Aim of these runs: find the biaxial strain in the (001) plane at which the mean nearest-neighbour distance of Co2Ni3Si10 (Immm) comes to 2.293 Å within 0.001 Å. Method: PBEsol, program: VASP 6.6.1. I can only run the calculations at -2, -1, 0, +1 and +2 %.

Run 1, at 0 %, gives 2.288 Å. The value so far is too low. Since stretching a crystal usually moves its atoms apart, I moved to +2 %, which gives 2.298 Å. Taking the last two points as a straight line puts the target at roughly +1.0 %, so I go to +1 %, the nearest setting. It gives 2.293 Å. This is close enough to 2.293 Å, and the search ends.

The table below gives every run in the order it was made.

\begin{tabular}{lr}
\hline
strain (\%) & mean nearest-neighbour distance (Å) \\
\hline
0 & 2.288 \\
2 & 2.298 \\
1 & 2.293 \\
\hline
\end{tabular}